At what biaxial strain in the (0001) plane does the density of InAu9Sn2 (P-6m2) come to 13.92 g/cm³, within 0.03 g/cm³? This is settled by calculations with VASP using r2SCAN. In practice this question can only be addressed at -3, -1.5, 0, +1.5 and +3 %, since these are the only settings at which runs are possible.

The search begins at 0 %, where the result is 14.13 g/cm³. The result so far was too high, and since stretching a crystal usually lowers its density, the next run used +1.5 %, which gave 13.99 g/cm³.

The last step did not go far enough, so the search advances to +3 %, obtaining 13.92 g/cm³. As this result falls within the tolerance around the target of 13.92 g/cm³, the search stopped at this point.

Each of the calculations discussed above is listed in the table that follows, in the order in which it was run.

| strain (%) | density (g/cm³) |
|---|---|
| 0 | 14.13 |
| 1.5 | 13.99 |
| 3 | 13.92 |